Which of 9 crystals of space group P2/m has a shear modulus of 41 GPa, within 4 GPa? We calculate the shear modulus of one candidate at a time with SevenNet-l3i5 in SevenNet. Earlier calculations already give the volume per atom of each candidate, listed below.

```
candidate  volume per atom (Å³)
MnWB8                     8.161
CoNi2Pt                  12.246
Al7Ni5Pt2                12.859
Mn3FeSb4                 19.348
Sc2AlInN4                11.261
SrNb2C2                  17.938
MnMoB8                    8.096
Mg4GaCuO6                 9.904
MnCrB8                    7.343
```

In earlier results for crystals of space group P2/m, candidates whose volume per atom is larger mostly have a shear modulus that is lower. This guides which one the search tries.

1. The search starts with MnMoB8. Its shear modulus is 122 GPa.
2. Since the value lies above the target, we choose SrNb2C2 for its larger volume per atom, 17.938 Å³. Its result is 20 GPa.
3. To raise the value, we try CoNi2Pt, with a volume per atom of 12.246 Å³, which is smaller. It returns 81 GPa.
4. Too high. We turn to Al7Ni5Pt2, whose volume per atom is larger at 12.859 Å³, and obtain 30 GPa.

For a crystal that meets the target of 41 GPa, the results and the search rule call for a volume per atom from 12.246 Å³ to 12.859 Å³. That is where the search stops, because no untried candidate falls in the range. The closest value so far, 30 GPa, belongs to Al7Ni5Pt2.